## K3Sb (P6_3/mmc): adjusting the pressure to match a given minimum direct gap

The task: find the pressure at which K3Sb (P6_3/mmc) has a minimum direct gap of 1.16 eV, give or take 0.02 eV. Each trial is an HSE06@PBE calculation run in GPAW. A relaxation with r2SCAN provided the crystal structures for these calculations. The available settings are limited to 0, 1, 2 and 4 GPa.

The first run, at 2 GPa, gives 1.23 eV.

Since the result is too high and one point says nothing about the trend, we also try 0 GPa. This gives 0.98 eV.

A linear estimate from the last two runs puts the target at roughly 1.4 GPa. The nearest setting we can use is 1 GPa, which gives 1.12 eV.

Settings 1 GPa and 2 GPa sit next to each other and bracket the target of 1.16 eV, but both results fall outside the tolerance. So there is no setting to report, only the closest one, 1 GPa, which gives 1.12 eV. Interpolating linearly between the two gives an estimate of about 1.4 GPa.